## Finding the share of P replaced by Sb that gives GaAlP2 (P3m1) a chosen lattice parameter a

What share of P replaced by Sb gives GaAlP2 (P3m1) a lattice parameter a of 4.34 Å, within 0.02 Å? PBEsol calculations in VASP provide the answer. Calculations are available only at 0, 25, 50, 75 and 100 %.

At 50 %, the first run gives 4.09 Å.

This is too low, and one run does not show which way to go, so a second run follows at 25 %. It gives 3.96 Å.

A straight line through the last two runs reaches the target at about 98 %. The nearest available setting, 100 %, gives 4.33 Å.

That lies close enough to the target of 4.34 Å, and the search stops here.